Question: which of 10 films with (11-20) faces has a surface energy of 0.78 J/m², within 0.06 J/m²? The surface energy is calculated with PET-OMat-S+D3(BJ) in UPET, one candidate at a time.

The table lists the mean nearest-neighbour distance of each candidate, as known from earlier calculations.

```
candidate,crystal structure,film,mean nearest-neighbour distance (Å)
Sc3AlN4(11-20),R-3m,6.3 Å,2.009
BeO(11-20),wurtzite,5.4 Å,1.564
CuAuI2(11-20),P3m1,4.4 Å,2.553
GaInSb2(11-20),P3m1,4.5 Å,2.684
Ba2SO(11-20),R-3m,6.2 Å,2.722
Cd4HgS5(11-20),R3m,6.3 Å,2.497
Al3SbAs2(11-20),P3m1,6.2 Å,2.486
ZnCd3Te2Se2(11-20),P3m1,11.1 Å,2.624
In4AsP2N(11-20),R3m,10.2 Å,2.408
Ga2BAs3(11-20),P3m1,7.7 Å,2.248
```

Among films with (11-20) faces, those whose mean nearest-neighbour distance is larger have mostly shown a lower surface energy in earlier results. The search uses this as a guide.

First candidate: Sc3AlN4(11-20), with a surface energy of 2.95 J/m². The result is too high. Next comes Ba2SO(11-20), whose mean nearest-neighbour distance is larger (2.722 Å). It gives 0.76 J/m². This is the crystal that was wanted, and the search ends.